Finding a target formation energy among crystals of four elements

Which of 13 crystals of four elements has a formation energy of −1.533 eV/atom, within 0.100 eV/atom? We calculate the formation energy for one candidate at a time, with PBEsol in VASP. Below is the volume per atom of each candidate, as found in earlier calculations.

```
candidate     structure  volume per atom (Å³)
ZrTiPb2O6          Amm2                 13.59
KLaTi2Se6        P4/mmm                 24.21
MgZn7Cd2Te10         Pm                 29.68
Li3AgC2O6            P1                 10.74
Mg2Cd2SO3        P4/mmm                 13.48
Sr2HfSiO6         Fm-3m                 11.49
AgAu2PdPt2         Amm2                 15.80
BaCaMg4Bi4         P2/m                 31.45
CoNi3Cu2Sn2          Pm                 12.76
TaAlW5Mo            R3m                 15.74
Ba3SrSn4O12        Pmm2                 13.96
Sc2InBN4           P2/m                 12.66
ZrHf3C2N2            Pm                 11.91
```

We choose the next candidate with a rule from earlier results. For crystals of four elements, the formation energy is mostly higher when the volume per atom is larger. We start with Sc2InBN4. The result is −0.917 eV/atom. This lies above the target. So we move to a smaller volume per atom. Li3AgC2O6 has 10.74 Å³ and gives −1.634 eV/atom. Linear estimate puts the volume per atom at about 11.01 Å³, so Sr2HfSiO6 (11.49 Å³) is next. It gives −3.273 eV/atom. Against the rule of thumb, Sr2HfSiO6 takes us away from the target. The volume per atom is not the only factor. The search continues. A value that is too low calls for a larger volume per atom, so ZrHf3C2N2, whose volume per atom is 11.91 Å³, is calculated next, giving −1.547 eV/atom. It is within the tolerance, so the search ends with this crystal.